This page tracks a search through 14 crystals that contain barium for a volume per atom of 15.18 Å³ within 0.30 Å³, with each candidate calculated separately in SevenNet at the SevenNet-0 level. The mean atomic mass is already known for every candidate and is listed below.

```
candidate,mean atomic mass (u)
BaLi2MgP2O8 (P-3),26.10
BaCo2As2 (I4/mmm),81.01
BaSrTi2O6 (Amm2),41.67
BaMnAsP (I4/mmm),74.54
BaSrNb2O6 (Fm-3m),50.68
BaCaTi2O6 (I-42m),36.91
BaAg2O2 (I4_1/amd),77.01
Ba2LaRuO6 (P-1),61.06
BaHfSnPbO6 (P4/mmm),73.77
BaSr3Zr2O8 (Amm2),50.76
Ba2TiRuO6 (Pmm2),51.96
Ba2BiSbO6 (C2/m),70.14
BaSr2Zr3O9 (P4/mmm),48.68
BaNaZrBiO6 (F-43m),55.65
```

To pick candidates, we rely on what earlier results for crystals that contain barium show: those with a higher mean atomic mass mostly also have a larger volume per atom.

1. The first candidate is Ba2BiSbO6, and its volume per atom comes out as 16.25 Å³.
2. That is too high, so a crystal with a lower mean atomic mass is next: Ba2LaRuO6, whose mean atomic mass is 61.06 u. It gives 16.14 Å³.
3. Because the result is too high, we choose BaNaZrBiO6 next, whose mean atomic mass of 55.65 u is lower. Its value is 15.06 Å³.

Since the result agrees with the target value, 15.18 Å³, within the tolerance, this is the crystal we wanted.